The volume per atom of In2SeS (Pm) is to be brought to 27.538 Å³ (tolerance 0.020 Å³) by varying the strain along [100] under uniaxial stress. Each run uses PBE+D3(BJ) in VASP 6.6.1. Only the following settings are open for runs: -3, -2, -1 and 0 %.

The first calculation, at 0 %, yields 27.772 Å³.
So far the value is too high. The next run uses −1 %, chosen because stretching a crystal usually gives it more volume. It gives 27.649 Å³.
A straight line through the last two runs reaches the target at about −1.9 %. Nearest available setting −2 %: 27.528 Å³.
That meets the target 27.538 Å³ within tolerance. Search stopped after three runs.